The aim is to find the share of W replaced by Mo at which the lattice parameter a of W2SeS3 (single layer) reaches 3.2249 Å within 0.0006 Å. Each run uses PBE in CP2K. Only the settings 0, 25, 50, 75 and 100 % are available for calculation.

The search starts at 100 %, which gives 3.2282 Å. At the starting setting, which lies at one end of the range, the value came out too high. All remaining candidates lie on one side of this setting. Of these, 75 % was run next. Its result is 3.2248 Å. The deviation from 3.2249 Å is within the tolerance. In total, the search took two runs. Exactly 3.2249 Å corresponds to about 75.7 % when interpolated between the runs.